## The volume per atom of CuSbSe2 (R3m) as a function of pressure

Calculations with MACE-MPA-0, done in MACE, are used to find the pressure at which the volume per atom of CuSbSe2 (R3m) comes to 26.47 Å³, within a tolerance of 0.06 Å³. For reference, the available settings are 0, 0.5, 1 and 2 GPa, and no others.

A first run is made at 0 GPa. The result is 26.85 Å³. The value so far is too high. Since pressure lowers the volume per atom, the next run moves to 1 GPa, which gives 26.19 Å³. The last two points define a straight line that meets the target at about 0.58 GPa. At 0.5 GPa, the closest available setting, the value is 26.51 Å³. This falls within the tolerance, so the search is complete.